Finding the share of Zn replaced by Cd that gives MgZn2O3 (Cm) a target volume per atom

Calculations with r2SCAN, done in VASP 6.6.1, are used to find the share of Zn replaced by Cd at which the volume per atom of MgZn2O3 (Cm) comes to 11.838 Å³, within a tolerance of 0.100 Å³. For reference, the available settings are 0, 25, 50, 75 and 100 %, and no others.

Starting at 100 %, the calculation gives 14.816 Å³. A value above the target at the outermost setting leaves settings on one side only. The next, 75 %, yields 13.964 Å³.

The target is still ahead in the same direction. A run at 50 % gives 13.221 Å³. A linear estimate based on the two most recent runs points to about 3 %. Running at the nearest setting, 0 %, gives 11.844 Å³. The result meets the target within the tolerance, which ends the search after four runs.